# Finding the pressure at which Sr2ZrTiO6 (Pmm2) reaches a target lattice parameter c

The aim of this numerical experiment is to find the pressure at which the lattice parameter c of Sr2ZrTiO6 (Pmm2) reaches 4.0635 Å, within 0.0060 Å, using PET-OMat-S calculations in UPET. The setup permits computations at 0, 2, 4, 6 and 8 GPa, and no further settings are included in the series.

A first calculation at 4 GPa gives a value of 4.1154 Å.

As the current result is too high and pressure usually shortens the lattice parameters, the search continues on the side this indicates, with 8 GPa. That run gives 4.0663 Å. With this value inside the tolerance, the search is complete after two runs.